The search covers 8 crystals of space group I4mm for a net spin moment per atom of 0.04 μB, within 0.01 μB. Each candidate is run separately with PBE in VASP. From earlier calculations, the candidates have the following densities of states at the Fermi level:

| candidate | DOS at the Fermi level (states/eV per atom) |
|---|---|
| SrCaRuO4 | 0.493 |
| VWO5 | 0.327 |
| CoNiMo | 1.102 |
| Zn2FeRu3Ge2 | 0.836 |
| CoNiRu | 1.391 |
| Zn2FeRu3Si2 | 0.818 |
| BaCaRuO4 | 0.526 |
| Zn2FeRu3Pb2 | 0.883 |

For crystals of space group I4mm, earlier results suggest that the net spin moment per atom is mostly larger where the density of states at the Fermi level is higher, so the choice follows the density of states at the Fermi level.

Starting with BaCaRuO4, the calculated net spin moment per atom is 0.12 μB. This is too high. The next candidate should have a lower density of states at the Fermi level. VWO5, at 0.327 states/eV per atom, gives 0.04 μB. That matches the target of 0.04 μB, so this is the crystal sought, found after two runs.